Which of 9 crystals of space group Cm has a band gap of 3.215 eV, within 0.090 eV? To answer this, the band gap was calculated for one candidate at a time with r2SCANh in VASP. Structural relaxation had been carried out separately with r2SCAN, prior to the calculations reported here.

Each candidate's mean atomic mass, known before the search, is shown below.

| candidate | mean atomic mass (u) |
|---|---|
| Mg2ZnCdS4 | 44.3 |
| Ca5MgSe6 | 58.2 |
| Mg2ZnCdSe4 | 67.8 |
| AlGa3InAs4P | 68.2 |
| Ta3Nb3As5P | 102.3 |
| Cd6SeS5 | 76.1 |
| CaMg5Se6 | 53.0 |
| Mg2ZnCdTe4 | 92.1 |
| CuCNO | 26.4 |

For crystals of space group Cm, earlier results indicate that the band gap is mostly smaller where the mean atomic mass is higher. This relation was used to choose candidates.

1. The search opens with Ta3Nb3As5P, whose band gap comes out at 0.000 eV.
2. Since the value falls short, a candidate with a lower mean atomic mass comes next. That is Mg2ZnCdS4 (44.3 u), which gives 3.276 eV.

Hence this crystal is the one being looked for, and no further candidates need to be examined.